For Mg3AsP (Cmme), the strain along [001] under uniaxial stress giving a mean nearest-neighbour distance of 2.6005 Å within 0.0010 Å is searched for, using PBEsol as implemented in VASP 6.6.1. The settings considered here are restricted to -2.4, -1.2, 0, +1.2 and +2.4 %.

The search is begun at -2.4 %, where 2.5952 Å is found. It is known that stretching a crystal usually moves its atoms apart. With the current value too low, the calculation was therefore repeated at -1.2 %, which yielded 2.6000 Å. This lies within the tolerance, and the search was concluded after two runs.